The question is at which share of Ti replaced by Zr the density of BaTiO3 (cubic perovskite) reaches 6.151 g/cm³, within 0.009 g/cm³. I answered it with rigid-ion Morse calculations in LAMMPS. At the moment the only settings I can compute are 0, 25, 50, 75 and 100 %.

Starting at 25 %, I got 6.105 g/cm³. That is too low. One run doesn't show which way to go, so I made a second one at 75 %. It gives 6.177 g/cm³.

From the last two runs, a linear estimate gives about 57 %. The closest available choice is 50 %. The result there is 6.149 g/cm³. This hits the target: 50 % gives 6.149 g/cm³.

Below are all the runs I just described, in the order they were made.

| share replaced (%) | density (g/cm³) |
|---|---|
| 25 | 6.105 |
| 75 | 6.177 |
| 50 | 6.149 |